The task is to pick out, from 11 crystals that contain antimony, one that has an estimated Vickers hardness of 5.34 GPa within 0.07 GPa. We calculate the estimated Vickers hardness for a single candidate at a time with PET-OMat-S, run in UPET. We can draw on earlier calculations here, since they give the formation energy of every candidate. The table that follows summarizes them.

| candidate | formation energy (eV/atom) |
|---|---|
| Al2Ga3In4BSb10 (C2) | −0.0232 |
| In2BSbAs2 (Imm2) | 0.0300 |
| Al2GaInSbAs3 (Pm) | −0.2658 |
| Al2GaInSb4 (P-42m) | −0.1250 |
| Al4SbAs2P (Pm) | −0.4044 |
| AlGa2Sb2P (I-4m2) | −0.1779 |
| Ga2In3Sb4As (Imm2) | −0.1267 |
| Al3InSb3As (R3m) | −0.1807 |
| Ga4Sb2AsP (P-42m) | −0.2093 |
| AlGa2Sb2P (Imm2) | −0.2122 |
| Al2SbP (P-4m2) | −0.3215 |

We can let earlier results guide the search. Among crystals that contain antimony, those with a higher formation energy have mostly shown a lower estimated Vickers hardness.

To get started, we calculate Al2GaInSb4 and obtain 3.80 GPa. To bring the value up toward the target, we pick a crystal with a lower formation energy, namely Al4SbAs2P with −0.4044 eV/atom. It yields 5.39 GPa. Since this result falls within the tolerance, we have found the crystal that matches 5.34 GPa, after two runs.